Uniaxial stress of NaLuC4 (Cm) as a function of strain along [100] under uniaxial stress

The goal is the strain along [100] under uniaxial stress at which NaLuC4 (Cm) has a uniaxial stress of 1.19 GPa, to within 0.10 GPa. Runs use PET-OMAD-S in UPET 0.3.1. Runs are only possible at the settings -2, -1, +1 and +2 %.

The search begins at -2 %, with a result of -0.74 GPa.

The current result is too low, and more stretching needs more tensile stress. The search therefore moves to +1 % and obtains 0.67 GPa.

From a linear estimate the target lies at about +2.1 %. Running at the nearest setting, +2 %, yields 1.16 GPa.

That is close enough to the target of 1.19 GPa, and no further runs are needed.